Pressure as a control on the mean nearest-neighbour distance of Li2TiWO6 (R3)

Using PW91 in SIESTA, the pressure is varied until the mean nearest-neighbour distance of Li2TiWO6 (R3) lies within 0.001 Å of 1.888 Å. Runs are possible at 0, 3, 6 and 9 GPa only, so the answer has to be one of these settings.

At 0 GPa, the first run yields 1.908 Å. So far the result is too high, and because pressure usually brings the atoms closer together, the search moves to 3 GPa. There the calculation gives 1.898 Å. A straight line through the last two runs reaches the target at about 6.0 GPa. The nearest available setting is 6 GPa, which gives 1.888 Å. Here the target of 1.888 Å is met within the tolerance, after three runs in total.